## Selecting from crystals that contain arsenic by minimum direct gap

One candidate at a time, the minimum direct gap of 14 crystals that contain arsenic is calculated with r2SCAN in the unnamed plane-wave code until one lies within 0.06 eV of 0.53 eV. Before these calculations, all structures were relaxed with PBEsol.

Known in advance, the mean atomic mass of the candidates is shown below.

| candidate | structure | mean atomic mass (u) |
|---|---|---|
| AlGa2In2As5 | R3m | 77.1 |
| Ga3In2AsN4 | P1 | 57.0 |
| Ga2AsP | I-42d | 61.3 |
| Ba2Zn3As2O2 | I4/mmm | 72.5 |
| GaAlAs2 | Pmc2_1 | 61.6 |
| FeAsS | P2_1/c | 54.3 |
| Ga4InAs5 | R3m | 76.8 |
| Ba2CdAs2 | Cmc2_1 | 107.4 |
| GaInAs2 | R3m | 83.6 |
| Ga3InSb2AsP | Cm | 84.2 |
| Al2Ga4AsP5 | Pmm2 | 46.9 |
| Ga3Sb2As | Cmc2_1 | 87.9 |
| AlGa5As3P3 | Cm | 57.8 |
| Al4Ga4As5P3 | Pm | 53.4 |

In earlier results for crystals that contain arsenic, the minimum direct gap is mostly smaller where the mean atomic mass is higher. This is used to choose the next candidate.

A first calculation, for AlGa5As3P3, yields a minimum direct gap of 1.55 eV.

The value lies above the target, so the search turns to a higher mean atomic mass and takes Ga3InSb2AsP, at 84.2 u. This gives 0.24 eV.

From a linear estimate through the last two results, the target lies near a mean atomic mass of 78.4 u. The closest remaining candidate is AlGa2In2As5, at 77.1 u, which gives 0.54 eV.

That value lies close enough to 0.53 eV, and this crystal ends the search after three runs.